This exercise finds the pressure giving BP (zinc blende) an isotopically pure lattice thermal conductivity at 300 K of 745.52 W/(m K), within 9.00 W/(m K). All runs are PBEsol calculations in VASP. The calculations can be set up for the following settings and no others: 0, 2, 4, 6 and 8 GPa.

Starting at 6 GPa gives 697.71 W/(m K). Too low, but a single point does not tell the direction. The second run, at 4 GPa, gives 652.40 W/(m K). A straight line through the last two runs reaches the target at about 8.1 GPa. The nearest available setting is 8 GPa, which gives 742.41 W/(m K). The deviation from the target of 745.52 W/(m K) is within the tolerance, so no further runs are needed.

The table below lists all runs described above, in the order in which they were made.

```
pressure (GPa)  lattice thermal conductivity at 300 K, single isotopes (W/(m K))
6                                                                         697.71
4                                                                         652.40
8                                                                         742.41
```